The task is to identify which of 13 crystals that contain yttrium has a maximum atomic spin moment within 0.2 μB of 3.9 μB, calculating the maximum atomic spin moment with r2SCAN in VASP for one candidate at a time. All calculations used structures relaxed beforehand with PBEsol.

For each candidate, the density of states near the Fermi level is known from earlier calculations:

| candidate | structure | DOS within 0.2 eV of the Fermi level (states/eV per atom) |
|---|---|---|
| YZrFe4 | F-43m | 0.365 |
| YRu3Pb2 | P6/mmm | 0.895 |
| BaYMn2O5 | P4/mmm | 0.149 |
| YGaFe3Bi | P-6m2 | 0.455 |
| GdYSi4 | I-4m2 | 0.393 |
| CaY2CrO6 | R-3 | 0.543 |
| YZnFeO4 | R3m | 0.188 |
| GdYAs2 | R-3m | 0.080 |
| YTiO3 | P6_3/mmc | 0.441 |
| GdYSb2 | R-3m | 0.117 |
| LaYV2O6 | P-3m1 | 0.351 |
| YCoNi4 | Cmmm | 0.687 |
| YGaRu3Bi | P-6m2 | 0.771 |

Earlier results show a trend for crystals that contain yttrium. Those whose density of states near the Fermi level is higher mostly have a smaller maximum atomic spin moment, and this guides the selection.

Candidate 1, YGaFe3Bi, yields 2.6 μB.

Too low. Next is LaYV2O6, whose density of states near the Fermi level is lower at 0.351 states/eV per atom. Result: 1.9 μB.

For LaYV2O6, the rule of thumb fails: the result moved away from the target. The density of states near the Fermi level alone does not settle the matter, so the search goes on. Since the value is below the target, the next candidate has a lower density of states near the Fermi level: BaYMn2O5 at 0.149 states/eV per atom, giving 3.9 μB.

This crystal meets the target of 3.9 μB, and the search stops here.